A step-by-step search among crystals of space group R3m for a target maximum zone-centre phonon frequency without LO shift

In this example we search among 11 crystals of space group R3m. The goal is a maximum zone-centre phonon frequency without LO shift of 752.7 cm⁻¹, within 20.0 cm⁻¹. We run PBEsol calculations in CP2K, one candidate after another. Earlier calculations give the bulk modulus of each candidate. The table below lists these values.

| candidate | bulk modulus (GPa) |
|---|---|
| ScGaAsP | 64.6 |
| Al2AsP | 75.8 |
| RbBrO3 | 19.9 |
| BaSnPCl | 24.8 |
| GaTlAsP | 59.6 |
| ZnCd4Te5 | 43.8 |
| SiGeSn2 | 50.6 |
| MgAlInO4 | 159.8 |
| In2Ni3PBr | 85.7 |
| SnPbPCl | 42.8 |
| TiSiC2 | 190.9 |

We can use earlier results for crystals of space group R3m. In these, a higher bulk modulus usually comes with a higher maximum zone-centre phonon frequency without LO shift. So the bulk modulus helps us choose.

The search starts at MgAlInO4. There the maximum zone-centre phonon frequency without LO shift is 701.6 cm⁻¹. This falls short of the target. Next we look for a higher bulk modulus. We take TiSiC2, whose bulk modulus is 190.9 GPa. It yields 752.1 cm⁻¹. So this crystal matches the target of 752.7 cm⁻¹. We can stop the search now.